# HfO2 (Pca2_1): search over share of Hf replaced by Zr for a target volume per atom

Task: find the share of Hf replaced by Zr at which the volume per atom of HfO2 (Pca2_1) reached 11.257 Å³, within 0.030 Å³. Calculations were run with MACE-MPA-0 in MACE. The runs were limited to 0, 25, 50, 75 and 100 %. No other settings were possible.

Run 1 was made at 50 % and gave 11.543 Å³. Since the value was too high and one run gave no direction, the next run was placed at 25 %. Result: 11.396 Å³.

From a straight line through the last two points, the target lay at about 1 %. At 0 %, the nearest available setting, the result was 11.245 Å³. The result lay within the tolerance, so the search stopped there.